Here is our question. Which of 11 crystals that contain nitrogen has a minimum direct gap of 0.726 eV, within 0.090 eV? We calculate the minimum direct gap for one candidate at a time, using WC in FLEUR. The crystal structures were relaxed before these calculations. This was done with another method, r2SCAN. Before starting, look at the mean atomic mass. The table gives it for all candidates.

| candidate | mean atomic mass (u) |
|---|---|
| Hf5SiN8 (F-43m) | 73.76 |
| Sr2ZnN2 (I4/mmm) | 53.73 |
| ScInN2 (R3m) | 46.95 |
| ScAl3N4 (P3m1) | 22.74 |
| AlN (rock salt) | 20.49 |
| TaCuN2 (R-3m) | 68.13 |
| Y6ScInN8 (P2/m) | 50.33 |
| YScIn2N4 (P2/m) | 52.44 |
| YSc2In2N5 (R3m) | 47.85 |
| ZrCdN2 (P3m1) | 57.91 |
| MgZrN2 (P3m1) | 35.89 |

Earlier results for crystals that contain nitrogen show a trend. Those with a higher mean atomic mass mostly have a smaller minimum direct gap. We use this to guide our choice.

We start with ZrCdN2. The calculation gives 1.237 eV.

The target is lower than this. We move to a crystal with a higher mean atomic mass. That is TaCuN2, at 68.13 u. The result is 0.814 eV.

So this crystal matches the target of 0.726 eV. We can stop the search now.